# Finding the pressure that gives HgPbSeS (R3m) a target lattice parameter a

This section determines the pressure for which HgPbSeS (R3m) attains a lattice parameter a of 4.050 Å, to within 0.003 Å, using LDA calculations in CP2K 2026.2. For this question, the available settings are 0, 1, 2 and 4 GPa. Runs at any setting in between cannot be made.

At 2 GPa, the first run gives a value of 4.037 Å. So far the value is too low. Since pressure usually shortens the lattice parameters, the next setting should lie on the side that corrects this, and 1 GPa was chosen. It gave 4.052 Å.

This is close enough to the target to end the search, which took two runs in total. A closer estimate follows from interpolating between the runs, which gives about 1.13 GPa for exactly 4.050 Å.